The task is to find the pressure at which the density of Si7Ge2C5 (R3m) reaches 3.50 g/cm³, within 0.01 g/cm³. We answer it with rVV10 calculations in Quantum ESPRESSO 7.5. Calculations are available only at 0, 1, 2 and 4 GPa, so the answer has to be chosen from among these settings.

The first run, at 0 GPa, gives 3.40 g/cm³. The result up to now is too low. It is known that pressure raises the density, so the setting should be changed in that sense, and we therefore try 2 GPa, obtaining 3.50 g/cm³. Since this lies within the tolerance of the target value, we stop here, having made two runs in total.